Among 9 crystals of space group C2/m, one with a mean nearest-neighbour distance of 1.9143 Å, within 0.0300 Å, is sought. The mean nearest-neighbour distance is obtained with PBEsol in VASP, one candidate per run.

The candidates and their known mean atomic mass are as follows.

```
candidate,mean atomic mass (u)
CoWMo2,108.67
Zn2SbAsO7,39.95
Hf4TiO10,61.45
GaIn3Cu4O8,49.77
Li2InBiS4,58.24
CrAuO2,70.24
AlCuAg,66.13
SrZrFe4Ge4,69.27
Li4MgPbO4,32.33
```

Among crystals of space group C2/m, a higher mean atomic mass has mostly gone with a larger mean nearest-neighbour distance in earlier results. The choice of candidates follows this trend.

Starting with Zn2SbAsO7, the result is 1.8355 Å.

The value falls short of the target, so the search moves to a higher mean atomic mass. GaIn3Cu4O8, at 49.77 u, gives 1.9024 Å.

The result matches the target of 1.9143 Å within the tolerance, so this crystal is the one sought.